The search covers 9 crystals that contain calcium and looks for a longitudinal speed of sound of 6.503 km/s, allowing 0.090 km/s. Candidates are calculated singly with r2SCAN, using VASP.

For each candidate, the mean nearest-neighbour distance is known from previous calculations. The values are as follows.

```
candidate     structure  mean nearest-neighbour distance (Å)
CaMgGe     half-Heusler                               2.9272
Ca3PbO            Pm-3m                               2.6276
SrCaTi2O6         Fm-3m                               2.1043
Ca3SiO            Pm-3m                               2.5485
Ca4Se3S           Pm-3m                               2.9415
CaGe2PbO6         Fm-3m                               2.0550
Ca6Si2SO           C2/m                               2.5471
CaCd2Sb2          P-3m1                               2.9607
Ca3SnO            Pm-3m                               2.6144
```

Earlier results for crystals that contain calcium indicate that a larger mean nearest-neighbour distance mostly goes with a lower longitudinal speed of sound, and the workflow uses this to choose among the candidates. The first candidate is CaCd2Sb2, whose longitudinal speed of sound comes out as 3.566 km/s. With the last result too low, SrCaTi2O6 is chosen next for its smaller mean nearest-neighbour distance of 2.1043 Å. Its calculation gives 8.805 km/s. From the last two points, a linear estimate suggests a mean nearest-neighbour distance of roughly 2.4806 Å. The candidate nearest to this is Ca6Si2SO, with 2.5471 Å, and its result is 5.990 km/s. After three runs, the workflow stops without a crystal that meets the target of 6.503 km/s. The results and the search rule both point to a mean nearest-neighbour distance between 2.1043 Å and 2.5471 Å, but no candidate left untried lies there. Of the crystals computed, Ca6Si2SO came nearest, with 5.990 km/s.